**Finding the biaxial strain in the (0001) plane that gives Ti2ZnGeO6 (R3) the wanted effective hole mass**

I am searching for the biaxial strain in the (0001) plane that brings the effective hole mass of Ti2ZnGeO6 (R3) to 3.634 mₑ, within 0.200 mₑ. Each run is an r2SCAN calculation in VASP 6.6.1. I can only run the calculations at -3, -2, -1 and 0 %.

The first run, at -3 %, gives 2.429 mₑ. My starting point was already at the end of the range, and the result there was too low. That leaves only one direction to go, so the next run was -2 %, which gave 3.184 mₑ. A straight line through the last two runs reaches the target at about -1.4 %. The nearest setting available is -1 %, which gives 4.053 mₑ. Neither -2 % nor -1 % gets within tolerance of the target, although 3.634 mₑ lies between their results and they are adjacent settings. I note -1 % as the closest, with 4.053 mₑ. A straight line through both results crosses 3.634 mₑ at about -1.5 %.